**Setting the mean nearest-neighbour distance of NaLaTi2O6 (P4/mmm) through the biaxial strain in the (100) plane**

The aim here is to find the biaxial strain in the (100) plane at which NaLaTi2O6 (P4/mmm) has a mean nearest-neighbour distance of 2.064 Å, within 0.002 Å, using PBEsol calculations in VASP. Only the settings -2, -1, 0, +1 and +2 % are available for runs in this workflow.

We start at 0 %, which gives 2.077 Å. At this point the result is too high. It is known that stretching a crystal usually moves its atoms apart, so the search moves to -2 %, obtaining 2.054 Å. A linear estimate from the last two results puts the target at roughly -1.1 %, so the next run is at -1 %. It gives 2.065 Å. That is within the tolerance of the target value, and no further runs are needed.